We look for the pressure at which SiO2 (rutile) has a minimum direct gap of 5.312 eV, within 0.040 eV, and run PBEsol calculations in VASP 6.6.1 to find it. We can run the calculations only at 0, 4, 8 and 16 GPa.

Our first run uses 8 GPa and returns 5.729 eV. Since the value is too high and one point gives no direction, we add a run at 0 GPa, which yields 5.318 eV. This meets the target of 5.312 eV within the tolerance, which ends the search after two runs.